The question is at which biaxial strain in the (100) plane the volume per atom of KNaTa2O6 (Amm2) reaches 12.782 Å³, within 0.040 Å³. I answered it with PBEsol calculations in VASP. For this one, runs can be done at -1.5, 0, +1.5 and +3 % and nowhere in between.

At 0 % the result is 12.509 Å³. The value so far is too low. Since stretching a crystal usually gives it more volume, the next setting to try is +3 %, and that gives 13.075 Å³. Drawing a straight line through the last two points puts the target near +1.4 %. The closest setting I can use is +1.5 %, and it gives 12.800 Å³. That is within the tolerance, so the search stops here.